# Finding the uniaxial strain along z that gives AlRu (CsCl type) the wanted pressure

The question here is at which uniaxial strain along z the pressure of AlRu (CsCl type) reaches 7.2 GPa, within 0.3 GPa. I answer it with calculations using r2SCAN in the unnamed code. The calculations can be set up at -3, -2.5, -2, -1.5, -1 and -0.5 %, and at no other settings.

Starting at -0.5 %, the calculation gives 1.1 GPa.
So far the result is too low. It is known that stretching a crystal lowers the pressure in it. That points to -2 % as the next setting, and it gives 4.7 GPa.
A linear estimate from the last two points puts the target near -3.04 %. I run at -3 %, the closest setting, and get 7.3 GPa.
That is close enough to the target of 7.2 GPa, and the search stops after three runs.